## Search among crystals of space group P3m1 for a given basal-plane lattice thermal conductivity at 300 K

Of 14 crystals of space group P3m1, one is sought whose basal-plane lattice thermal conductivity at 300 K comes to 121 W/(m K), within 4 W/(m K). Each candidate is calculated in turn with PET-MAD-S 1.6 in UPET 0.3.1.

For each candidate, the mean atomic mass is already available:

```
candidate    mean atomic mass (u)
Cd6SeS5                     76.14
Al3InN4                     31.47
YScInN3                     48.45
LuCuS2                      75.66
Al2SbP                      51.67
ScGa5N6                     39.80
Al3SbAsP                    51.43
Si5Sn                       43.19
Mg2TeSe                     63.80
Al2GaInN4                   36.82
ScGaInN3                    45.25
MgZn3Te2Se2                 79.20
ScIn5N6                     58.59
Zn3Hg3Se2S4                 90.34
```

Among crystals of space group P3m1, a higher mean atomic mass has mostly gone with a lower basal-plane lattice thermal conductivity at 300 K in earlier results, and the search uses this as a guide.

Starting with Mg2TeSe, the result is 12 W/(m K). To raise the result, a crystal with a lower mean atomic mass is taken: Al3InN4 (31.47 u). Its result is 124 W/(m K). Its result meets the target of 121 W/(m K) within the tolerance, and the search among the crystals ends.